# Finding the strain along [0001] under uniaxial stress that gives Al3Ag2 (P-3m1) a chosen mean nearest-neighbour distance

At what strain along [0001] under uniaxial stress does the mean nearest-neighbour distance of Al3Ag2 (P-3m1) reach 2.56 Å, to within 0.01 Å? We answer this with PET-OMat-S calculations in UPET. Calculations are available only at -4.5, -3, -1.5 and 0 %, so the answer has to be one of these settings.

Starting at 0 %, we find 2.62 Å.

The value so far is too high. Since stretching a crystal usually moves its atoms apart, the next setting to try is −1.5 %, which gives 2.60 Å.

Fitting a straight line to the last two runs puts the target at about −4.5 %. We take −4.5 %, as close as we can get, and find 2.56 Å.

We have thus reached 2.56 Å within the tolerance, and the search finishes here.

The complete sequence of runs is set out in the following table.

\begin{tabular}{lr}
\hline
strain (\%) & mean nearest-neighbour distance (Å) \\
\hline
0 & 2.62 \\
-1.5 & 2.60 \\
-4.5 & 2.56 \\
\hline
\end{tabular}